The task was to find the shear strain between [010] and [100] at which the mean nearest-neighbour distance of NiWSi (Amm2) reached 2.412 Å, within 0.001 Å. This was answered with calculations using CHGNet 0.3.0 in the chgnet package. The available settings were 0, +1.5, +3 and +4.5 %, and no runs were made at other values.

A first run was made at 0 %. It gave 2.429 Å. The opening run sat at one end of the range of settings, and its result was too high. That left settings on one side only, and the run at +3 % that followed gave 2.418 Å. From the last two runs, a linear estimate placed the target near +4.6 %. We used the closest available setting, +4.5 %, and obtained 2.412 Å. With this result inside the tolerance, the search was complete after three runs.